Question: at which biaxial strain in the (0001) plane does the strain normal to the plane of Ga3AsN2 (P3m1) reach 0.37 %, within 0.06 %? We answer this with PET-OMat-S calculations in UPET. The list of possible settings is fixed: -1, -0.5, +0.5 and +1 %. Runs at other settings are not possible.

The search begins at +0.5 %, with a result of −0.32 %.

The search stands at a value that is too low. It is known that a crystal that is stretched in a plane usually gets thinner across it. Following that, the next setting is −1 %. It gives 0.50 %.

The results at −1 % and +0.5 % bracket the target. We try −0.5 %, which lies in between. The result is 0.21 %.

None of the available settings hits the target of 0.37 %. It sits between the results for the adjacent settings −1 % and −0.5 %. Both are outside the tolerance. Of the two, −1 % is closer, with 0.50 %. Linear interpolation reaches the target at about −0.78 %.